The task is to find the strain along [001] under uniaxial stress at which Cu3N (ReO3 type) has a density of 6.396 g/cm³, within 0.004 g/cm³, using PBEsol in Quantum ESPRESSO 7.5. Calculations are available only at -1, -0.5, 0, +0.5 and +1 %.

The search starts at 0 %, which gives 6.368 g/cm³.

−0.5 % comes next and gives 6.394 g/cm³. It was chosen because the value so far is too low and stretching a crystal usually lowers its density. The search therefore ends, since the result is within the tolerance.